Search for a target electron affinity among films that contain oxygen

The search covers 13 films that contain oxygen, with the goal of an electron affinity of 3.52 eV to within 0.09 eV. Candidates are calculated one by one with r2SCAN as implemented in VASP 6.6.1. For each candidate, the band gap has already been calculated. These values are given in the table that follows.

```
candidate        crystal structure    film  band gap (eV)
La3LuO6(010)                    Cm   7.7 Å           3.24
Zn2CdO3(110)                I4/mmm   9.0 Å           0.81
Li2SiO3(110)                Cmc2_1   9.2 Å           5.04
HfO2(110)                 I4_1/amd   5.6 Å           4.46
LuGaO3(11-20)                  R3c   8.1 Å           3.08
Cu2O(111)                    Pn-3m  12.1 Å           0.66
ScInO3(0001)                   R-3   9.6 Å           3.47
Ba2SnPbO6(100)                I4/m  11.8 Å           0.60
GaSiO3(10-11)                P-31m  10.1 Å           3.77
PbSbAsO6(11-20)               P312   7.8 Å           3.08
GaCuO2(11-20)                 R-3m   8.9 Å           1.00
ZrSeO(100)                  P4/nmm   9.1 Å           1.39
LaZnSbO(100)                P4/nmm   4.2 Å           0.86
```

For films that contain oxygen, earlier results show a general trend: where the band gap is larger, the electron affinity is mostly smaller. This trend guides the choice. The first calculation is made for HfO2(110) and yields 2.53 eV. Since the result is below the target, a crystal with a smaller band gap is chosen next. This is LuGaO3(11-20), whose band gap is 3.08 eV, and its result is 3.58 eV. Since this result is within the tolerance of the target value, the search among the candidates is complete.